At which biaxial strain in the (110) plane does AlP (zinc blende) have a maximum zone-centre phonon frequency without LO shift of 429 cm⁻¹? A deviation of up to 1 cm⁻¹ is accepted. The search uses PBEsol calculations run in VASP. Calculations can be performed at -1.6, -0.8, 0, +0.8 and +1.6 % and at no other setting.

Run 1: -1.6 %. Result: 448 cm⁻¹. Step one took the extreme setting. The value came out too high. This leaves settings on a single side. 0 % is chosen next. The result is 434 cm⁻¹. By a straight line through the last two points, the target lies near +0.57 %. +0.8 % is the nearest setting available. It yields 430 cm⁻¹. The target of 429 cm⁻¹ is met within the tolerance. The search stops here.